## Finding the biaxial strain in the (001) plane that gives ScTaPb2O6 (Amm2) the wanted strain normal to the plane

Using PBE in the unnamed code, I search for the biaxial strain in the (001) plane at which the strain normal to the plane of ScTaPb2O6 (Amm2) equals 1.48 %, within 0.20 %. For this question, I am limited to -2, -1, +1 and +2 %.

I begin at +1 %, which gives −0.72 %. My result is too low at this point. Since a crystal that is stretched in a plane usually gets thinner across it, the next setting should be −2 %. It gives 1.62 %. That meets the tolerance, and the search is complete.